# Selecting a crystal by ionisation energy among films with (110) faces

This search looks among 14 films with (110) faces for an ionisation energy of 5.80 eV, within 0.08 eV, calculating one candidate at a time with HSE03 in VASP 6.6.1. All calculations start from structures relaxed with r2SCAN.

The table below lists the band gap of each candidate, taken from earlier calculations.

| candidate | crystal structure | film | band gap (eV) |
|---|---|---|---|
| AlP(110) | zinc blende | 13.5 Å | 1.61 |
| ZnSnSb2(110) | I-42d | 8.9 Å | 0.44 |
| Si2GeC(110) | I-42d | 8.8 Å | 0.25 |
| BAs(110) | zinc blende | 11.8 Å | 0.73 |
| CuInS2(110) | I-42d | 9.7 Å | 1.50 |
| BSb(110) | zinc blende | 3.7 Å | 1.33 |
| GaCuTe2(110) | I-42d | 6.4 Å | 0.89 |
| InSb(110) | zinc blende | 6.9 Å | 0.61 |
| Ga3AsN2(110) | Cmc2_1 | 10.3 Å | 1.90 |
| Sn4PbSe5(110) | I4/mmm | 12.0 Å | 0.91 |
| ZrCoBi(110) | half-Heusler | 4.4 Å | 0.56 |
| TlPbI3(110) | Cmcm | 13.1 Å | 2.88 |
| ZnO(110) | rock salt | 9.1 Å | 1.30 |
| ZrSnS4(110) | Imma | 7.7 Å | 1.54 |

In earlier results for films with (110) faces, crystals with a larger band gap mostly show a higher ionisation energy, and the candidates are chosen accordingly. The search begins with ZnSnSb2(110), which gives 4.77 eV. Since the result is too low, BSb(110) is chosen for its larger band gap (1.33 eV). It gives 5.24 eV. Ga3AsN2(110) follows, as its band gap of 1.90 eV is larger and the last result was too low. The result is 5.77 eV. This matches the target of 5.80 eV within the tolerance, and after three runs the crystal sought has been found.